Task: find the biaxial strain in the (110) plane at which Na2Se (antifluorite) has a band gap of 2.129 eV ± 0.004 eV, using LDA in SIESTA. No setting other than -2, -1, 0, +1 and +2 % can be run.

Starting point: 0 %, giving 2.113 eV.
That is too low, and one run does not show which way to go, so a second run follows at +2 %: 1.956 eV.
The result moved in the wrong direction. Going to the other side, at -1 %, gives 2.129 eV.
That meets the target 2.129 eV within the tolerance. Search complete after three runs.